Calculations with AM05, carried out in VASP 6.6.1, are used to find the strain along [010] under uniaxial stress that brings the band gap of Si2GeSnO8 (Pmmm) to 2.198 eV, within 0.005 eV. The data cover the settings 0, +0.5, +1 and +1.5 % and no others.

At +0.5 %, the starting point, the result is 2.233 eV. Too high, and with only one point the trend is unknown. A run at +1 % gives 2.201 eV. After two runs, the setting +1 % meets the target of 2.198 eV with a result of 2.201 eV.